### Search over strain along [100] under uniaxial stress for a target density of SiSn (Imm2)

This search looks for the strain along [100] under uniaxial stress at which SiSn (Imm2) reaches a density of 4.59 g/cm³, within 0.01 g/cm³. I ran the calculations with PBEsol in VASP. Calculations can be carried out at -2, -1, 0, +1 and +2 % and at no other setting.

At +2 %, the first result was 4.49 g/cm³.

The value so far is too low. Since stretching a crystal usually lowers its density, I moved to +1 %, which gave 4.51 g/cm³.

A straight line through the last two runs reaches the target at about -3.0 %. The nearest available setting is -2 %, which gave 4.59 g/cm³.

The result lies within the tolerance of the target, so no further runs are needed.